Finding the pressure at which the mean nearest-neighbour distance of ZrTi5 (P-6m2) is 2.758 Å, within 0.005 Å, took several MACE-MPA-0 calculations in MACE, which I describe below. Runs are possible only at 0, 5, 10 and 20 GPa, so that is the set of settings to choose from.

The first run, at 10 GPa, gave 2.808 Å.

Since the value was too high and pressure usually brings the atoms closer together, the sensible next step was 20 GPa. It gave 2.760 Å.

Since this lies within the tolerance, the search was complete after two runs.